### Which of the films with (110) faces that contain phosphorus has the wanted ionisation energy

The target is an ionisation energy of 5.731 eV, within 0.080 eV. The candidates are 12 films with (110) faces that contain phosphorus. They are calculated one after the other with PBE in GPAW 26.7.0.

Earlier calculations give the band gap for each candidate. The values are listed below.

```
candidate      crystal structure                    film  band gap (eV)
B2SbP(110)                     –   8 Å, P at the surface            0.2
AlB2P3(110)               Cmc2_1                  10.3 Å            1.1
Al2AsP(110)                    –  8 Å, As at the surface            1.2
Ga2AsP(110)                    –   8 Å, P at the surface            1.1
AlP(110)             zinc blende                  11.7 Å            1.3
AgPS3(110)                  C2/m                  17.0 Å            1.4
GaP(110)             zinc blende                   7.8 Å            1.4
Al2PN(110)                     –   8 Å, N at the surface            0.5
YPbPSe(110)               P4/mmm                   5.9 Å            0.5
ScPO4(110)              I4_1/amd                   4.7 Å            4.0
SrCa2BiP(110)             P4/mmm                  12.3 Å            0.2
Al3PN2(110)               Cmc2_1                  10.1 Å            2.2
```

We rely on a trend seen in films with (110) faces that contain phosphorus. There, the ionisation energy is mostly higher when the band gap is larger. The trend applies only to films with (110) faces that contain phosphorus.

1. First comes Ga2AsP(110). The calculated ionisation energy is 5.138 eV.
2. Too low. Next comes AgPS3(110), whose band gap is larger at 1.4 eV. Its result is 5.723 eV.

Its result meets the target of 5.731 eV. This crystal is the answer.